Looking through crystals of space group Pm for a set value of shear modulus

We have 10 crystals of space group Pm and want the one whose shear modulus is 126 GPa, give or take 4 GPa. Using PET-OMat-S in UPET 0.3.1, we compute the shear modulus candidate by candidate. Earlier calculations give us the volume per atom of every candidate, listed below.

```
candidate     volume per atom (Å³)
ZrSiC2                        12.0
Mg3Zn2Cd3Se8                  27.1
PdPtSi2                       15.2
Hg3Pt3Sn2                     21.2
Zr3Hf3C2N4                    12.2
Al5GaAs5P                     23.1
TaNi2PtSi4                    14.3
Ni4PdPt3Si8                   13.8
Mn3PtIrMo3                    13.6
ZrTi3Si2Ge2                   16.3
```

Earlier results for crystals of space group Pm show that those with a larger volume per atom mostly have a lower shear modulus. We use this to guide the choice.

The first candidate, Mn3PtIrMo3, comes out at 104 GPa. Below the target, so we choose ZrSiC2, whose volume per atom of 12.0 Å³ is smaller, and obtain 125 GPa. So this is the crystal we wanted, and the search ends here.